## Finding a wanted minimum direct gap among crystals of two elements

Calculations with r2SCAN+D3(BJ) in GPAW are run on 10 crystals of two elements, one after the other, until one has a minimum direct gap of 0.94 eV within 0.10 eV. The geometries used here come from a prior PBEsol relaxation.

For each candidate, the mean atomic mass is known in advance. The values are:

```
candidate	structure	mean atomic mass (u)
Ga2O3	C2/m	37
HgF2	fluorite	80
BP	zinc blende	21
InSb	wurtzite	118
BaSe2	I4/mmm	98
AlSb	wurtzite	74
GaP	wurtzite	50
SiO2	rutile	20
CdSe	wurtzite	96
Cs2Se3	Cmc2_1	101
```

Earlier data on crystals of two elements show a trend. A higher mean atomic mass mostly comes with a smaller minimum direct gap. First candidate: BP. Result: 3.61 eV. The result exceeds the target. We move to HgF2, with a higher mean atomic mass of 80 u, and get 1.68 eV. A linear estimate from the last two results gives a mean atomic mass of about 103 u. The closest remaining candidate is Cs2Se3 (101 u), which gives 1.10 eV. Too high. Next is InSb, whose mean atomic mass is higher at 118 u. The result is 0.16 eV. The search stopped after four runs. According to the results and the search rule, the wanted mean atomic mass lies between 101 u and 118 u. No untried candidate has a mean atomic mass in this range. The closest result was 1.10 eV, for Cs2Se3.